This search concerned the pressure needed for SiCO4 (Cmmm) to reach a lattice parameter c of 2.44 Å, within 0.01 Å. The lattice parameter c was calculated with PBE+D3(BJ), using ABINIT. Runs were possible at 0, 2, 4 and 8 GPa and at no intermediate or further settings.

At 0 GPa, the first run gave 2.40 Å.
At the outermost setting the value was too low. This left the settings on one side only, and of these 2 GPa was taken next. It gave 2.41 Å.
A straight line through the last two runs reached the target at about 8.0 GPa. The nearest available setting was 8 GPa, which gave 2.44 Å.
That value was close enough to 2.44 Å, and no further runs were made. In total the search took three runs.